Calculations with LDA in SIESTA 5.4.2, done one candidate at a time, were used to find which of 15 crystals of space group P-4m2 that contain selenium has a density of 4.449 g/cm³, within 0.100 g/cm³. For guidance, the known mean atomic mass of every candidate is listed below.

```
candidate    mean atomic mass (u)
InAuSe2                    117.43
Cd2TeSe                    107.85
MgHgSe2                     95.71
ZnCdSe2                     83.93
Hg2SeS                     128.05
Pb2SeO                     127.34
MgCdSe2                     73.66
Al3AgAs2Se2                 62.08
InCuSe2                     84.08
Cd2SeS                      83.96
ZrHfSe4                     97.60
In3AgAs2Se2                 95.01
ZrTiSe4                     75.83
LiInSe2                     69.93
Mg2SeS                      39.91
```

For crystals of space group P-4m2 that contain selenium, previous results show a trend: higher mean atomic mass, mostly higher density. The choice of candidates follows it.

First candidate: Cd2SeS, with a density of 5.420 g/cm³.

The result is too high. LiInSe2, whose mean atomic mass is 69.93 u and so lower, gives 4.669 g/cm³.

A linear estimate through the last two runs gives about 65.82 u in mean atomic mass. The closest candidate not yet run is Al3AgAs2Se2, at 62.08 u. It gives 4.430 g/cm³.

That is close enough to 4.449 g/cm³ to be within the tolerance, so this crystal is the one sought.